The share of Sb replaced by As is sought at which the Poisson's ratio of AlGaIn2Sb4 (Pmm2) comes to 0.2744, to within 0.0005. Runs use PET-OMat-S with UPET. The entries for this crystal cover 0, 25, 50 and 75 % and no other settings.

The search begins at 25 % with a result of 0.2707. The value is below the target. With one point the direction is unknown, so the next run is at 75 %, giving 0.2651. The last step went the wrong way, so 0 %, on the other side, is next. It gives 0.2745. The result meets the target of 0.2744 within the tolerance. The search is complete.